# Screening films with (11-20) faces by ionisation energy

This search looks for an ionisation energy of 5.4 eV, within 0.2 eV, among 11 films with (11-20) faces. Each candidate is calculated in turn with PBE0@PBE in GPAW 26.7.0. We used structures relaxed previously with r2SCAN.

Known values of the band gap, from earlier calculations, are listed for each candidate in the table.

\begin{tabular}{lrrr}
\hline
candidate & crystal structure & film & band gap (eV) \\
\hline
Cs2PtC2(11-20) & P-3m1 & 11.5 Å & 2.3 \\
KInS2(11-20) & R-3m & 3.9 Å & 4.3 \\
Al2GaAs3(11-20) & P3m1 & 6.0 Å & 1.6 \\
GaAs(11-20) & wurtzite & 8.1 Å & 2.7 \\
CdTe(11-20) & wurtzite & 6.9 Å & 3.2 \\
RbBrO3(11-20) & R3m & 6.1 Å & 6.8 \\
BaMgC2O6(11-20) & R-3m & 5.0 Å & 6.5 \\
K4HgP2(11-20) & R-3m & 5.6 Å & 1.8 \\
MgBeSe2(11-20) & P3m1 & 7.8 Å & 4.7 \\
Al2InP3(11-20) & P3m1 & 6.0 Å & 2.0 \\
ZnCdTe2(11-20) & P3m1 & 8.8 Å & 3.2 \\
\hline
\end{tabular}

Previous results on films with (11-20) faces indicate that the ionisation energy is mostly higher where the band gap is larger. The search relies on this trend.

We start with K4HgP2(11-20), which gives 2.9 eV.

This falls short of the target. The next candidate has a larger band gap. We choose MgBeSe2(11-20), with 4.7 eV, which yields 7.0 eV.

The result is too high. We therefore pick a crystal with a smaller band gap: CdTe(11-20), at 3.2 eV. It gives 6.3 eV.

Since the value is above the target, we try Cs2PtC2(11-20), with a smaller band gap of 2.3 eV. This gives 3.0 eV.

Since the value is below the target, we try GaAs(11-20), with a larger band gap of 2.7 eV. This gives 5.9 eV.

The search ends without a match. The results so far and the search rule place the wanted crystal at a band gap between 2.3 eV and 2.7 eV. No untried candidate has a band gap in that range. The closest result was that of GaAs(11-20), at 5.9 eV.